How I found the biaxial strain in the (0001) plane for a chosen volume per atom in AlGa3In2As6 (P3m1)

At what biaxial strain in the (0001) plane does AlGa3In2As6 (P3m1) reach a volume per atom of 24.822 Å³, within 0.030 Å³? I worked it out with PBEsol calculations in GPAW 26.7.0. Runs are only possible at -0.5, 0, +0.5 and +1 %, so I'll stick to those.

I started at −0.5 % and got 24.477 Å³.

At this point the value is too low. Since stretching a crystal usually gives it more volume, I moved to 0 %, which gave 24.661 Å³.

The straight line through the last two results hits the target around +0.44 %. The closest setting is +0.5 %, and that gives 24.838 Å³.

That falls inside the tolerance, and the search took three runs in total.